The question is which of 12 films that contain ruthenium has a maximum atomic spin moment of 1.5 μB, within 0.1 μB. The maximum atomic spin moment is calculated for one candidate at a time with LDA in SIESTA 5.4.2. The crystal structures had been relaxed with PBEsol before these calculations. From earlier calculations, the following values of density of states near the Fermi level are available for the candidates:

```
candidate        crystal structure                    film  DOS within 0.2 eV of the Fermi level (states/eV per atom)
CoRh2Ru(001)                     –  8 Å, Ru at the surface                                                        1.6
CoRuSiGe(001)                 P2_1                   9.4 Å                                                        0.9
Al2CoRu(110)                P4/mmm                   4.1 Å                                                        1.4
CoRu(11-20)                   R-3m                   5.2 Å                                                        1.7
CoRu3(001)                    C2/m                  13.7 Å                                                        1.4
AlCoRu(001)                   Cmcm                   6.4 Å                                                        1.6
CoRu3Mo3(11-20)                R3m                   6.7 Å                                                        1.2
Co2Ru(100)                       –  9 Å, Co at the surface                                                        1.4
NiCu3Ru(110)                  I4mm                   3.6 Å                                                        1.3
Co3IrRu2(100)                    –  9 Å, Ir at the surface                                                        1.5
CoRuSi2(001)                  P2_1                  13.7 Å                                                        0.6
AlCo3Ru2(100)                    –  9 Å, Al at the surface                                                        1.3
```

The candidates were chosen with the help of a trend seen in earlier results for films that contain ruthenium: where the density of states near the Fermi level is higher, the maximum atomic spin moment is mostly larger as well.

NiCu3Ru(110) is calculated first, and its maximum atomic spin moment comes out as 0.4 μB.

Since the value is too low, a higher density of states near the Fermi level is looked for. CoRu(11-20) (1.7 states/eV per atom) is chosen and gives 1.4 μB.

The search is complete at this point. The crystal sought is this one, found after two runs.